### Finding the biaxial strain in the (001) plane for a target minimum direct gap in CdTe (zinc blende)

Calculations with SCAN in GPAW 26.7.0 are used to find a suitable biaxial strain in the (001) plane for CdTe (zinc blende). The target is a minimum direct gap of 0.826 eV. The tolerance is 0.010 eV. Calculations are restricted to the settings 0, +1, +2 and +3 %.

At 0 %, the first run gives 1.013 eV. An extreme setting was used first. Its result is too high. This leaves the settings on one side only. The workflow selects +1 % from them and obtains 0.941 eV. The linear estimate through the two latest points is +2.6 %. Rounded to an available setting, this is +3 %. The calculation there gives 0.820 eV. The result is close enough to the target. The search finishes after three runs.